The task is to find, among 8 films with (100) faces that contain arsenic, a crystal with an ionisation energy of 5.43 eV to within 0.04 eV. Each candidate is calculated in turn with SCAN in VASP. The calculations start from structures that had already been relaxed with r2SCAN.

For each candidate, the band gap has already been calculated, and these values are collected in the following table.

```
candidate	crystal structure	film	band gap (eV)
GaAlAs2(100)	Pmn2_1	8.0 Å	1.35
AlIn2SbAs2(100)	Imm2	8.7 Å	1.14
Al5AsP4(100)	Imm2	7.8 Å	1.73
Al2BAsP2(100)	Imm2	9.2 Å	1.14
B3Sb2As(100)	Imm2	7.2 Å	0.57
In3SbAs2(100)	I-4m2	8.8 Å	0.76
Al5As3P2(100)	I-4m2	7.9 Å	1.52
In3SbAsP(100)	Imm2	8.9 Å	0.79
```

Previous results for films with (100) faces that contain arsenic suggest that their ionisation energy mostly rises with the band gap, being higher where the band gap is larger. This relation guided which candidates were tried.

The first candidate is In3SbAsP(100), whose ionisation energy comes out as 4.83 eV. To raise the result, we choose a crystal with a larger band gap, GaAlAs2(100) at 1.35 eV, which gives 5.40 eV. The search thus ends with this crystal as the one that was sought.